The question is at which pressure the lattice parameter c of InAgSO (P3m1) comes to 6.4815 Å, within 0.0030 Å. It was answered by calculations with PET-OMat-S using UPET 0.3.1. The settings available for the runs are limited to 0, 1, 2 and 4 GPa.

The first run, at 0 GPa, gave 6.5137 Å. The result up to this point was too high. This, together with the fact that pressure usually shortens the lattice parameters, led to 2 GPa being calculated next, and 6.4799 Å was obtained.

The value agrees with the target of 6.4815 Å within the tolerance, and the search was therefore stopped after two runs. Between the runs, exactly 6.4815 Å is reached by interpolation at about 1.91 GPa.